## Biaxial strain in the (010) plane needed to reach a target density in PtRuSiGe (P2_1)

We look for the biaxial strain in the (010) plane at which the density of PtRuSiGe (P2_1) equals 11.56 g/cm³, allowing a tolerance of 0.02 g/cm³. The answer comes from calculations with PET-OMat-S in UPET 0.3.1. The data set covers the settings -1.5, 0, +1.5 and +3 % and no others.

We begin at 0 %, where the calculation gives 11.46 g/cm³. Because stretching a crystal usually lowers its density, a result that is too low tells us which side to search on. The next run uses -1.5 % and gives 11.57 g/cm³.

This meets the target within the tolerance, and the search stops after two runs. Between the calculated points, an interpolation places exactly 11.56 g/cm³ at roughly -1.36 %.